Tuning the band gap of ZnSiN2 (R3m) by biaxial strain in the (11-20) plane

This search aimed to find the biaxial strain in the (11-20) plane that brings the band gap of ZnSiN2 (R3m) to 1.569 eV, within 0.050 eV. All runs used GLLB-SC in GPAW 26.7.0. Before these calculations, all structures had already been relaxed with PBEsol. Runs were only possible at 0, +1.5, +3 and +4.5 %.

Starting at 0 %, we obtained 1.886 eV. After the first run at the end of the range gave too high a value, the only settings left were on one side of it. We ran +1.5 % next. The result was 1.680 eV. The last two runs, joined by a straight line, pointed to about +2.3 %. The next run was at +3 %, the nearest available setting, and gave 1.453 eV. Results for +1.5 % and +3 %, two neighbouring settings, enclosed the target of 1.569 eV. Both lay outside the tolerance, so the search stopped without a match. Of the two, +1.5 % was closer with 1.680 eV, and a linear estimate put the target at about +2.2 %.